Which biaxial strain in its plane gives BiSbTeSe2 (single layer) a mean nearest-neighbour distance of 2.8978 Å, to within 0.0010 Å? Runs with LDA in CP2K settle the question. You can run the calculation only at 0, +0.75, +1.5 and +2.25 %.

The first run, at +0.75 %, gives 2.8842 Å. So far the result is too low. We know that stretching a crystal usually moves its atoms apart. This tells us which side to search, and the next run uses +1.5 %, which gives 2.8912 Å. From a linear estimate, the target lies at about +2.21 %. You run the nearest setting, +2.25 %, which gives 2.8982 Å. That meets the target within the tolerance. The search ends here, after three runs.

All runs from the steps above appear in the next table, in the order in which they were made.

| strain (%) | mean nearest-neighbour distance (Å) |
|---|---|
| 0.75 | 2.8842 |
| 1.5 | 2.8912 |
| 2.25 | 2.8982 |